At which biaxial strain in the (10-10) plane does the strain normal to the plane of Si5Ge7 (P3m1) come to −0.84 %, within 0.20 %? This is determined from PBEsol calculations carried out in VASP 6.6.1. Runs can be performed at -3, -1.5, +1.5 and +3 % and at no other settings.

The initial run is made at −1.5 % and yields 0.83 %. The current value is too high. It is known that a crystal that is stretched in a plane usually gets thinner across it. The search therefore moves to +3 %, which yields −1.50 %.

From a linear estimate based on the last two runs, the target lies at about +1.7 %. The next run is therefore made at +1.5 %, the nearest available setting, and gives −0.83 %. The result is within the tolerance, so the search is complete after three runs.